Find which of 10 crystals of space group P6/mmm has a mean nearest-neighbour distance within 0.02 Å of 2.77 Å. Each candidate is calculated in turn, using PBE in SIESTA. The candidates are listed below with their mean atomic mass, which is known beforehand.

```json
[
  {"candidate": "SrZn5", "mean atomic mass (u)": 69.1},
  {"candidate": "LaCu2", "mean atomic mass (u)": 88.7},
  {"candidate": "LaFe3Sn2", "mean atomic mass (u)": 90.6},
  {"candidate": "AgBi2", "mean atomic mass (u)": 175.3},
  {"candidate": "LaOs3Sn2", "mean atomic mass (u)": 157.8},
  {"candidate": "CoSi2", "mean atomic mass (u)": 38.4},
  {"candidate": "Ni6MoSi6", "mean atomic mass (u)": 47.4},
  {"candidate": "CaPt5", "mean atomic mass (u)": 169.2},
  {"candidate": "SrScCu10", "mean atomic mass (u)": 64.0},
  {"candidate": "ScB2", "mean atomic mass (u)": 22.2}
]
```

Earlier results suggest that, for crystals of space group P6/mmm, a higher mean atomic mass usually comes with a larger mean nearest-neighbour distance, so we choose accordingly.

We begin with SrZn5, which gives 2.70 Å.

The value is too low. Moving to a higher mean atomic mass, LaFe3Sn2 (90.6 u) gives 2.78 Å.

That is close enough to the target, so this crystal is the answer.